We looked for a crystal among 13 films with (110) faces that contain tin whose surface energy is 0.600 J/m², within 0.050 J/m², calculating one candidate at a time using SevenNet-l3i5 in SevenNet.

Earlier calculations give the following values of mean nearest-neighbour distance for the candidates.

| candidate | crystal structure | film | mean nearest-neighbour distance (Å) |
|---|---|---|---|
| FeRu2Sn(110) | Heusler | 8.7 Å | 2.58 |
| CoRu2Sn(110) | Heusler | 4.4 Å | 2.61 |
| ScAuSn(110) | half-Heusler | 16.1 Å | 2.79 |
| SnSe(110) | rock salt | 10.5 Å | 2.90 |
| SnO2(110) | rutile | 10.2 Å | 2.05 |
| TiCo2Sn(110) | Heusler | 8.5 Å | 2.53 |
| Ni3Sn4(110) | C2/m | 3.9 Å | 2.56 |
| AuSn4(110) | Ccce | 5.8 Å | 2.83 |
| LiSn(110) | P2/m | 8.1 Å | 2.97 |
| SnPbTe2(110) | P4/mmm | 12.7 Å | 3.05 |
| LiMgPtSn(110) | F-43m | 9.1 Å | 2.73 |
| PtSn4(110) | Ccce | 11.2 Å | 2.75 |
| SnPb2S3(110) | I4/mmm | 11.9 Å | 2.69 |

The choice is guided by earlier results for films with (110) faces that contain tin. In these, crystals with a larger mean nearest-neighbour distance mostly have a lower surface energy.

The first candidate is LiSn(110), whose surface energy comes out at 0.341 J/m².

Since the value is too low, the next candidate should have a smaller mean nearest-neighbour distance. That is AuSn4(110), at 2.83 Å, and it yields 0.183 J/m².

Contrary to the rule of thumb, AuSn4(110) took the value further from the target. The mean nearest-neighbour distance is evidently not the only factor, so the search carries on. Since the value is too low, the next candidate should have a smaller mean nearest-neighbour distance. That is CoRu2Sn(110), at 2.61 Å, and it yields 1.459 J/m².

A straight line through the last two results puts the target at a mean nearest-neighbour distance of about 2.76 Å. Of the crystals left, PtSn4(110) comes nearest (2.75 Å), and it gives 0.439 J/m².

A linear estimate from the last two results points to a mean nearest-neighbour distance near 2.73 Å. The closest remaining candidate is LiMgPtSn(110), at 2.73 Å, which yields 0.623 J/m².

This crystal meets the target of 0.600 J/m² and is the one we wanted. The search took five runs.